## Tuning the density of Ag4TeSe (Pc) by pressure

We ask at which pressure the density of Ag4TeSe (Pc) reaches 8.61 g/cm³, within 0.01 g/cm³. PBEsol calculations in VASP answer this. Calculations are available only at 0, 0.5, 1 and 1.5 GPa.

The first run, at 0 GPa, gives 8.55 g/cm³. Because pressure raises the density, a result that is too low points to 1 GPa. That setting gives 8.66 g/cm³.

A linear estimate from the last two runs gives about 0.55 GPa. We run at 0.5 GPa, the closest setting, and obtain 8.61 g/cm³. It matches the target of 8.61 g/cm³ within the tolerance. No further runs are needed.